We look for the biaxial strain in the (0001) plane that gives Mg4Zn3O7 (R-3m) a volume per atom of 8.92 Å³, within 0.02 Å³, using rigid-ion Morse calculations in LAMMPS. For this exercise, the available settings are limited to -3, -2, -1 and 0 %.

The first run, at 0 %, gives 9.32 Å³. So far the result is too high, and it is known that stretching a crystal usually gives it more volume. The search therefore continues with -2 % and obtains 9.06 Å³. The last two runs, joined by a straight line, point to about -3.1 %. At -3 %, the nearest setting available, the result is 8.93 Å³. That is close enough to 8.92 Å³ to lie within the tolerance, so the search stops after three runs.